MgTiGeO5 (Amm2): finding the biaxial strain in the (100) plane that gives a wanted volume per atom

The question is which biaxial strain in the (100) plane gives MgTiGeO5 (Amm2) a volume per atom of 11.584 Å³, within 0.050 Å³. It was answered by calculations with PBEsol in the unnamed plane-wave code. Calculations are available only at the following settings: 0, +1.5, +3 and +4.5 %.

A first calculation at 0 % yields 11.052 Å³. The value so far is too low. Since stretching a crystal usually gives it more volume, the next setting to try is +3 %, which gives 11.495 Å³. The change went the right way but too little. Pushing on to +4.5 % gives 11.732 Å³. Here the available settings are simply too coarse. The target of 11.584 Å³ falls between neighbouring settings +3 % and +4.5 %, and neither result is within the tolerance. Interpolating in a straight line gives about +3.6 %. The closest actual result is 11.495 Å³, for +3 %.

The runs described in this entry are summarised below, in the order in which they were run.

```
strain (%)  volume per atom (Å³)
0                         11.052
3                         11.495
4.5                       11.732
```